Task: among 15 crystals that contain barium, find one with a formation energy of −2.34 eV/atom ± 0.10 eV/atom. Each candidate is calculated separately with SevenNet-l3i5 in SevenNet. Table: volume per atom of each candidate, from earlier calculations.

\begin{tabular}{lrr}
\hline
candidate & structure & volume per atom (Å³) \\
\hline
Ba3SrSn2O8 & Cm & 16.7 \\
BaCaPb2O6 & P4/mmm & 15.9 \\
BaSrZr2O6 & Fm-3m & 15.1 \\
BaYAs & I4/mmm & 29.3 \\
Ba2TiNbO6 & P4/mmm & 13.8 \\
BaSrTiSnO6 & Pmm2 & 13.6 \\
BaSr2HfTi2O9 & P-3m1 & 13.2 \\
BaSrHgP2 & Cmc2\_1 & 29.1 \\
BaCaSn2O6 & P4/mmm & 14.1 \\
BaCu2As2 & I4/mmm & 21.0 \\
BaSc2HfO6 & R32 & 13.5 \\
BaCaZr2O6 & P4/mmm & 14.9 \\
BaSrTi2O6 & Fm-3m & 12.7 \\
BaSrHf2O6 & I-42m & 14.4 \\
Ba3Zr2S7 & I4/mmm & 27.4 \\
\hline
\end{tabular}

In earlier results for crystals that contain barium, volumes per atom and formation energies mostly rise together: a larger volume per atom, a higher formation energy. The selection follows this trend.

1. We start with BaCu2As2 and obtain −0.52 eV/atom.
2. Too high, so next comes a crystal with a smaller volume per atom: BaSrTi2O6, at 12.7 Å³. It gives −3.11 eV/atom.
3. The linear estimate is a volume per atom of about 15.2 Å³. Of the remaining candidates, BaSrZr2O6 comes closest with 15.1 Å³, and it gives −3.21 eV/atom.
4. BaSrZr2O6 gives a result further from the target than its volume per atom would suggest. The volume per atom is not all that counts, and the search goes on. Since that is too low, Ba3SrSn2O8, with a larger volume per atom of 16.7 Å³, is next. Result: −2.34 eV/atom.

The target is met by Ba3SrSn2O8, at −2.34 eV/atom, found after four runs.